The question is this. At which pressure does the density of In5SbP2N2 (R3m) reach 5.763 g/cm³, within 0.010 g/cm³? We answer it with calculations using PBEsol in VASP. Not every setting can be computed. The runs are limited to 0, 1, 2, 3 and 4 GPa.

A first calculation at 1 GPa gives 5.848 g/cm³.
Here the result is too high. Since pressure raises the density, we can tell where to look rather than guess. The next run uses 0 GPa, and it yields 5.769 g/cm³.
This meets the target of 5.763 g/cm³ within the tolerance. The search took two runs.